## Matching a target formation energy within crystals that contain aluminium

I search 13 crystals that contain aluminium for a formation energy of -0.65 eV/atom, within 0.09 eV/atom, calculating each candidate in turn with MACE-MPA-0 in MACE.

Earlier calculations provide the mean nearest-neighbour distance for all candidates, as follows.

| candidate | structure | mean nearest-neighbour distance (Å) |
|---|---|---|
| Ba2AlRuO6 | Fm-3m | 2.1487 |
| AlCdCuHgSe4 | I-4 | 2.5060 |
| Al4InSb4P | I-4 | 2.5627 |
| AlGaIn2As3N | R3m | 2.3830 |
| Al2SbAs | F-43m | 2.5357 |
| Al2GaInO6 | P-3m1 | 1.9315 |
| ZnAl2In2CdO8 | Imm2 | 2.0025 |
| Ti3Al2Mo | P-3m1 | 2.7010 |
| AlGaIn2S6 | Cm | 2.4124 |
| Al2In2AsP3 | Pmm2 | 2.4549 |
| AlB2Sb3 | P3m1 | 2.3728 |
| Al5CoNi4 | Cmmm | 2.4859 |
| Sc2AlGaN4 | P4/mmm | 2.1573 |

Earlier results for crystals that contain aluminium show that those with a larger mean nearest-neighbour distance mostly have a higher formation energy. I use this to choose the next candidate.

1. I start with Ba2AlRuO6, which gives -2.36 eV/atom.
2. That is too low, so I take a crystal with a larger mean nearest-neighbour distance next: Al4InSb4P, whose mean nearest-neighbour distance is 2.5627 Å. It gives -0.21 eV/atom.
3. A linear estimate from the last two results gives a mean nearest-neighbour distance of roughly 2.4780 Å. The closest remaining candidate is Al5CoNi4 (2.4859 Å), which yields -0.65 eV/atom.

That matches the target of -0.65 eV/atom within the tolerance, and I stop after three runs.